**Finding a crystal with a chosen band gap among crystals of space group Pm**

The goal is a band gap of 3.14 eV, within 0.20 eV, found among 9 crystals of space group Pm. The band gap of each candidate is calculated in turn with HSE06 in VASP. Relaxation of the structures was done separately, with r2SCAN. The mean atomic mass of every candidate is already known and listed below.

```
candidate    mean atomic mass (u)
ZrHfSn2O8                    52.9
AlIn7Sb2P6                   78.8
TaNb2PO10                    39.8
Zn3CdTe2Se2                  90.2
GaAl3As4                     56.3
ZrHfGe2O8                    45.2
TaNbO5                       50.6
ZrHfSi2O8                    37.8
TiSi2GeO8                    25.4
```

In earlier results for crystals of space group Pm, the band gap was mostly smaller where the mean atomic mass was higher. This helps decide which candidate to try.

1. First up is AlIn7Sb2P6, with a band gap of 0.38 eV.
2. The result is too low. We move to TaNbO5, whose mean atomic mass is lower at 50.6 u, and get 3.01 eV.

Found it after two runs. The search ends.